Out of 14 single layers, we want the one with an electron affinity of 5.368 eV within 0.060 eV. The electron affinity comes from optB86b-vdW calculations in VASP, done candidate by candidate. The crystal structures were relaxed beforehand with PBE+D3(BJ), not with the method used for these values. For each candidate, the band gap is known from earlier calculations and is given in the following table.

```
candidate  band gap (eV)
SnS2               1.515
Bi2Te3             1.054
InS                1.873
YCl3               4.962
WMoS4              1.798
PtSnS4             1.195
WMoSe4             1.521
Hf2TiS6            0.546
GeP                1.643
GaSe               1.983
HfS3               1.045
ZrHfSe2S2          0.446
ZrS2               1.084
MoSe2              1.561
```

Earlier results for single layers show that those with a larger band gap mostly have a smaller electron affinity. We use this to guide the choice among the candidates.

The first candidate is Bi2Te3. Its electron affinity comes out as 4.463 eV.

Since we fell short, we look for a smaller band gap. ZrHfSe2S2, at 0.446 eV, gives 5.420 eV.

ZrHfSe2S2 meets the target with 5.420 eV, after two runs.